## Identification of a crystal with a target mean nearest-neighbour distance among crystals of space group P3m1 that contain nitrogen

Which of the 10 crystals of space group P3m1 that contain nitrogen has a mean nearest-neighbour distance of 2.02 Å? A result within 0.02 Å is accepted, and the mean nearest-neighbour distance is obtained for each candidate separately from MACE-MPA-0 calculations in MACE 0.3.16. For all candidates, the mean atomic mass is known in advance. The values are as follows.

\begin{tabular}{lr}
\hline
candidate & mean atomic mass (u) \\
\hline
Al5InPN5 & 29.2 \\
TiNb4VN6 & 46.2 \\
B5SbN6 & 21.7 \\
Ga4In4As5N3 & 72.2 \\
ZrRuMo4N6 & 55.0 \\
Sc2Al3InN6 & 30.8 \\
Zr3Al2MoN2 & 56.5 \\
ScAl2BN4 & 20.7 \\
TaNbGa2N4 & 58.7 \\
Ti3Cr3C2N4 & 31.6 \\
\hline
\end{tabular}

Among crystals of space group P3m1 that contain nitrogen, a higher mean atomic mass has mostly been found to go with a larger mean nearest-neighbour distance. The choice of candidates is guided accordingly.

B5SbN6 is calculated first. The result is 1.63 Å. The value lies below the target. A candidate with a higher mean atomic mass is therefore needed, and ZrRuMo4N6, with 55.0 u, is calculated, giving 2.18 Å. Drawing a straight line through the two most recent results places the target near a mean atomic mass of 45.3 u. The candidate closest to this is TiNb4VN6 (46.2 u), which yields 2.15 Å. As the result is too high, Ti3Cr3C2N4 is taken next, its mean atomic mass of 31.6 u being lower. The calculation gives 2.03 Å. The search is concluded here, as this crystal gives the required value.